This search concerns CaZnCl4 (single layer): which biaxial strain in its plane gives a film height of 2.78 Å, within 0.01 Å? Each run is a PBE calculation in VASP. Only the settings 0, +0.75, +1.5 and +3 % are available, so the search is limited to these values.

First setting: 0 %. Result: 2.84 Å.

The value from the first run, made at the extreme setting, is too high. With only one direction left, we take +0.75 % next. The result is 2.80 Å.

We keep going in the same direction, to +1.5 %, since the last step did not go far enough. The result is 2.77 Å.

That result is close enough to the target of 2.78 Å, and we stop after three runs.

For exactly 2.78 Å, interpolation between the runs suggests a setting of about +1.250 %.

Below is the full list of runs, kept in the order in which they were done.

```
strain (%)	height (Å)
0	2.84
0.75	2.80
1.5	2.77
```